Search for a target minimum direct gap in a set of crystals that contain zinc

Which of 10 crystals that contain zinc has a minimum direct gap of 2.15 eV, within 0.08 eV? The minimum direct gap is calculated for one candidate at a time with PBE in VASP.

For each candidate, the volume per atom has already been calculated. These values are as follows.

```
candidate,volume per atom (Å³)
Ba4Zn2Bi2AsP (Cm),34.28
La2ZnO4 (Cmce),14.43
Zn2SeS (Pmn2_1),21.83
MgZn3SeS3 (R3m),21.74
Mg3Zn2CdS6 (Pm),22.57
ZnCd3HgTe4Se (C222),33.59
Zn5PbTe5Se (P3m1),30.93
Mg3Zn3TeS5 (P3m1),23.16
Zn2CdS3 (P3m1),22.10
ZnHg2Se3 (C2),27.25
```

For crystals that contain zinc, previous results indicate that the minimum direct gap is mostly smaller where the volume per atom is larger. The choice of candidates is guided accordingly.

Calculation begins with Zn5PbTe5Se, which gives 0.21 eV. Being too low, the last result points to a smaller volume per atom. La2ZnO4, with 14.43 Å³, is calculated next and gives 2.21 eV. Since the value is sufficiently close to the target of 2.15 eV, this is the crystal that was being looked for. The search required two runs.